The question is at which biaxial strain in the (001) plane the density of Ba2ScNbO6 (P4/mmm) reaches 5.533 g/cm³, within 0.020 g/cm³, and PBE calculations in the unnamed plane-wave code are used to find it. We can run the calculation at 0, +1.5, +3 and +4.5 % and at no other setting.

The search begins at +3 %, which gives 5.667 g/cm³.

Because stretching a crystal usually lowers its density, a result that is too high points toward +4.5 %. Running that setting gives 5.546 g/cm³. This is close enough to the target of 5.533 g/cm³, and the search ends after two runs.